The question here is at which pressure the density of Cr (bcc) reaches 7.86 g/cm³, within 0.01 g/cm³. We answer it with r2SCAN calculations in VASP 6.6.1. We were able to run the calculations at 0, 2, 4, 6 and 8 GPa, and at no other settings.

A first calculation at 0 GPa gives a value of 7.70 g/cm³. Because pressure raises the density, a result that is too low tells us which side of the range to try next. We therefore choose 4 GPa and obtain 7.81 g/cm³. Drawing a straight line through the two most recent points gives roughly 5.8 GPa for the target. The closest setting we can use is 6 GPa, and it yields 7.86 g/cm³. This is within the tolerance of the target, so the search ends here.